For AlGa7N8 (P3m1), the goal is an in-plane stress of 7.2 GPa, with a tolerance of 0.8 GPa. The setting to vary is the biaxial strain in the (0001) plane, and each run is a MACE-MPA-0 calculation in MACE. The available runs cover -2, -1, +1 and +2 % and nothing in between.

At +1 %, the first calculation yields 3.9 GPa. The value so far is too low. Since more stretching needs more tensile stress, the next setting to try is +2 %, which gives 7.5 GPa. With the target reached within the tolerance, no further runs are needed. In total the search took two runs.